The question here is which of 9 sheets that contain selenium has an ionisation energy of 5.285 eV, to within 0.020 eV. I calculated the ionisation energy of the candidates one after another with SCAN, using VASP. The structures used here had been relaxed with PBE+D3(BJ) in advance. From earlier calculations, I compiled the band gap of all candidates, as listed below.

| candidate | form | band gap (eV) |
|---|---|---|
| InSe | single layer | 1.933 |
| Bi2Te2Se | 2 layers | 0.574 |
| BiSbTeSe2 | 2 layers | 0.663 |
| Sb4Te3Se3 | 2 layers | 0.346 |
| Sb2Se3 | single layer | 0.975 |
| MoSe2 | single layer | 1.653 |
| WTeSe | 4 layers | 0.744 |
| As2Se3 | 4 layers | 0.776 |
| BiSbTe2Se | single layer | 0.892 |

The choice of candidates was guided by earlier results for sheets that contain selenium, in which a larger band gap was mostly accompanied by a higher ionisation energy. My first calculation was for Sb2Se3, giving 5.347 eV. The value exceeds the target. I therefore chose a candidate with a smaller band gap, namely As2Se3 (0.776 eV), and obtained 5.299 eV. This crystal is therefore the one I was looking for.